We're looking among 12 crystals that contain zinc for one with a bulk modulus of 52 GPa, to within 2 GPa. We work through them one by one, using Stillinger-Weber in LAMMPS.

Here is the mean nearest-neighbour distance of each candidate, from earlier calculations:

```
candidate      structure  mean nearest-neighbour distance (Å)
Zn3TeS2               R3                                2.414
Zn2Cd4Te4SeS          C2                                2.615
Zn3Hg2Se5           Imm2                                2.494
ZnCd2Se3            Imm2                                2.516
ZnCd3Se2S2          Pmm2                                2.483
Zn3HgTe4           P-43m                                2.666
Zn2SeS               R3m                                2.383
Zn5Te2Se2S           R3m                                2.471
ZnCd3TeSeS2           Pm                                2.520
Zn4Cd4TeSe3S4         Pm                                2.459
Zn5Te2SeS2           R3m                                2.452
Zn2Cd4Se3S3           Pc                                2.464
```

So to pick the next candidate, we lean on what earlier results show for crystals that contain zinc: those with a larger mean nearest-neighbour distance mostly have a lower bulk modulus.

1. We begin with Zn5Te2SeS2 and get a bulk modulus of 96 GPa.
2. The value being too high, the search turns to Zn3HgTe4, which has a larger mean nearest-neighbour distance (2.666 Å). Its calculated value is 53 GPa.

That's on target: Zn3HgTe4 gives 53 GPa, and it took two runs in total.